The band gap of BaHfSi3O9 (P-6c2) as a function of biaxial strain in the (0001) plane

Using VASP with PBEsol, we search for the biaxial strain in the (0001) plane giving BaHfSi3O9 (P-6c2) a band gap of 4.695 eV, within 0.020 eV. We can run at -0.8, 0, +0.8 and +1.6 % only.

A first run at 0 % returns 4.793 eV.

This lies above the target. A second run at −0.8 % sets the direction and gives 4.891 eV.

Next, a linear estimate: about +0.80 %. The nearest available setting is +0.8 %, and it gives 4.685 eV.

Since this falls within the tolerance, no further run is needed.

All runs, in the sequence in which they were carried out, are collected here.

```
strain (%)  band gap (eV)
0                   4.793
−0.8                4.891
0.8                 4.685
```